## Finding the strain along [001] under uniaxial stress at which HfPtSi (half-Heusler) reaches a target band gap

We want a band gap of 1.18 eV for HfPtSi (half-Heusler), within 0.01 eV. The setting to change is the strain along [001] under uniaxial stress. All runs are PBEsol calculations in FLEUR MaX-R8.1. The atomic positions and cells had been relaxed with PBE before these runs. Only a fixed set of settings can be used. These are 0, +1, +2 and +3 %.

The first run, at 0 %, gives 1.26 eV.

The first setting lies at the end of the range. Its value is too high. So the search continues on the one side that is left, with +2 %. This gives 1.18 eV.

The result lies within the tolerance of the target value. We stop.